**Control of the uniaxial stress of VPb2SbO6 (Pmm2) by strain along [010] under uniaxial stress**

We determine, with PBEsol in VASP, the strain along [010] under uniaxial stress at which VPb2SbO6 (Pmm2) attains a uniaxial stress of -1.345 GPa to within 0.200 GPa. Calculations are available only at -1, -0.5, +0.5 and +1 %.

A first calculation at +0.5 % yields 0.810 GPa. The value is too high. Since more stretching needs more tensile stress, the next setting is -0.5 %, which gives -0.964 GPa. The last step did not go far enough. The next run, at -1 %, gives -1.835 GPa. No available setting reaches the target of -1.345 GPa within tolerance. The results for the neighbours -1 % and -0.5 % lie on either side, with -0.5 % closest at -0.964 GPa. A straight line between them meets the target at about -0.72 %.